The question is which of 12 crystals that contain selenium has a band gap within 0.040 eV of 0.996 eV. PBE+D3 calculations in CP2K 2026.2 are done for one candidate at a time. The geometries were taken from earlier relaxations with PBE.

For all candidates the mean atomic mass is known in advance. The values are:

```
candidate      structure  mean atomic mass (u)
Zn2Cd2Te3Se         Fmm2                 102.2
Na2LiGa3Se3S3       P31c                  49.6
ZnCdTeSe             R3m                  96.1
Mg5SeS4              R3m                  32.9
In2CuAgSe2S2         P-4                  77.9
Bi3SbTe5Se            Cm                 146.6
K2Na5AgSe4            Cm                  51.4
CuPb4Se4S4           R3m                 102.8
AlGaIn2Se6         P-6m2                  80.0
InCuSe2            I-42d                  84.1
BaSeS                 Cc                  82.8
ZnCdSe2            P-4m2                  83.9
```

Among crystals that contain selenium, a higher mean atomic mass has mostly gone together with a smaller band gap in earlier results, and the choice was made accordingly. For the first candidate, Bi3SbTe5Se, the result is 0.512 eV. Too low a value calls for a lower mean atomic mass. The next candidate, Zn2Cd2Te3Se with 102.2 u, gives 0.608 eV. The value is below the target, and InCuSe2, with a lower mean atomic mass of 84.1 u, is tried next. It gives 0.000 eV. The rule of thumb fails for InCuSe2, whose result is further from the target. So the mean atomic mass is not the only relevant quantity. Since the value is too low, the next candidate should have a lower mean atomic mass. Mg5SeS4 (32.9 u) is chosen and gives 2.499 eV. From the last two results, a linear estimate gives roughly 63.7 u for the mean atomic mass. The candidate left that comes nearest is K2Na5AgSe4 (51.4 u). It gives 0.964 eV. The search ends here, as this crystal fits the target. In total, five runs were made.